**Tuning the density of LiAl2Rh (Heusler) by biaxial strain in the (001) plane**

We look for the biaxial strain in the (001) plane at which the density of LiAl2Rh (Heusler) reaches 5.04 g/cm³, within 0.01 g/cm³, using PBEsol in VASP 6.6.1. We can run at -1, 0, +1 and +2 % only.

At 0 %, the first result is 5.08 g/cm³. So far the result is too high. Given that stretching a crystal usually lowers its density, +1 % is the natural next step, and it gives 5.05 g/cm³. Since this falls within the tolerance, no further run is needed.